Tuning the maximum zone-centre phonon frequency without LO shift of AlGaB2N4 (R3m): a search over pressure

The aim is to find the pressure at which the maximum zone-centre phonon frequency without LO shift of AlGaB2N4 (R3m) reaches 1170.1 cm⁻¹, to within 2.0 cm⁻¹. This is determined from calculations with PBEsol in VASP. Runs can be carried out at 0, 3, 6 and 9 GPa, and nowhere in between.

The search begins at 9 GPa, which gives 1180.1 cm⁻¹.

A value above the target from the first run, taken at an end of the range, leaves only one direction open. Next in that direction is 3 GPa, with a result of 1158.3 cm⁻¹.

On a linear estimate from the two latest runs, the target lies near 6.2 GPa. The nearest setting is 6 GPa, giving 1169.3 cm⁻¹.

As this is within the tolerance around the target, the search ends.